## Which strain along [001] under uniaxial stress brings BeCl2 (Ibam) to the wanted effective hole mass?

We look for the strain along [001] under uniaxial stress at which the effective hole mass of BeCl2 (Ibam) reaches 2.61 mₑ, within 0.02 mₑ, and answer this with r2SCAN+D3(BJ) calculations in VASP. At present the workflow accepts just the settings 0, +1.5, +3 and +4.5 %.

The first run, at +3 %, gives 2.64 mₑ. This is too high, and one run does not show which way to go, so we make a second run at 0 %. It gives 2.85 mₑ. That step moves away from the target. We therefore try +4.5 %, on the other side, and get 2.56 mₑ. No setting meets the tolerance. The neighbouring settings +3 % and +4.5 % bracket 2.61 mₑ, and +3 % comes closest with 2.64 mₑ. Interpolating linearly between them puts the target at about +3.6 %.